Using PBEsol in VASP, we looked for the biaxial strain in the (100) plane at which the mean nearest-neighbour distance of Sr2SnO4 (I4/mmm) comes to 2.1547 Å, allowing a deviation of 0.0030 Å. The available runs are restricted to -2.4, -1.2, 0, +1.2 and +2.4 %, and intermediate settings were not computed.

The search began at 0 %, where the value is 2.1407 Å. It is known that stretching a crystal usually moves its atoms apart. As the value so far is too low, the search turned to +1.2 %, where the result was 2.1547 Å. The target, 2.1547 Å, is thus reached within the tolerance after two runs, and the search ends.